### Dependence of the lattice parameter c of LiNbS2 (P6_3/mmc) on the pressure and choice of a working point

Target: a lattice parameter c of 12.839 Å for LiNbS2 (P6_3/mmc), within 0.030 Å, reached by adjusting the pressure. Method: PBE, in Quantum ESPRESSO. Within this protocol, a run can be made at each of 0, 2, 4 and 8 GPa, and at no setting outside this list.

We begin at 0 GPa, which yields 12.917 Å.

The value so far is too high. Since pressure usually shortens the lattice parameters, the next run moves to 2 GPa, which gives 12.777 Å. Settings 0 GPa and 2 GPa are adjacent, and their results enclose the target of 12.839 Å. Both miss it by more than the tolerance. The best available choice is 2 GPa, which gives 12.777 Å. A straight line between the two points crosses the target near 1.1 GPa.